Finding the pressure that gives NiPtRu2 (P2/m) a chosen density

The question is which pressure gives NiPtRu2 (P2/m) a density of 14.69 g/cm³, with a tolerance of 0.03 g/cm³. Runs with PET-OMAD-S in UPET settle it. The setting must come from the list 0, 3, 6 and 12 GPa, as these are the only values at which a run is possible.

A first calculation at 0 GPa returns 14.42 g/cm³. The value so far is too low. Since pressure raises the density, the next run moves to 3 GPa, which gives 14.57 g/cm³. From a linear estimate through the last two points, the target lies at about 5.4 GPa. At 6 GPa, the closest available setting, the calculation gives 14.71 g/cm³. With this value inside the tolerance, the search stops. It takes three runs in all.